Among 11 crystals that contain sodium, we look for one that reaches an effective electron mass of 0.9 mₑ, within 0.1 mₑ, calculating each candidate with PBEsol in CP2K 2026.2.

Earlier calculations give the band gap of each candidate, as the following table lists.

| candidate | band gap (eV) |
|---|---|
| Na3SbO4 (I-43m) | 2.0 |
| K2NaRhF6 (Fm-3m) | 1.9 |
| NaNbO3 (R3m) | 2.2 |
| NaLiCO3 (P6_3/mmc) | 3.0 |
| Ba2NaBrO6 (Fm-3m) | 0.7 |
| NaLaZrHfO6 (Cm) | 3.9 |
| NaLaSn2O6 (Fm-3m) | 1.0 |
| Cs2NaYCl6 (Fm-3m) | 5.1 |
| Na2TaNbO6 (P4/mmm) | 1.6 |
| NaLaHf2O6 (Imm2) | 4.1 |
| NaLaHf2O6 (Fm-3m) | 3.1 |

The choice follows a trend from earlier results for crystals that contain sodium: those with a larger band gap mostly have a larger effective electron mass.

We begin with Ba2NaBrO6 and obtain 0.5 mₑ.

A larger band gap should raise the value, so we try Na2TaNbO6 (1.6 eV) and find 0.4 mₑ.

Here the rule of thumb fails: Na2TaNbO6 moves away from the target, which shows that the band gap is only part of the picture. Since the value is too low, we choose NaLaHf2O6 (Fm-3m), with a larger band gap of 3.1 eV. The calculation gives 0.4 mₑ.

This is too low, so the next candidate has a larger band gap: NaLaHf2O6 (Imm2), with 4.1 eV. It gives 0.9 mₑ.

That matches the target of 0.9 mₑ, and the search stops after four runs.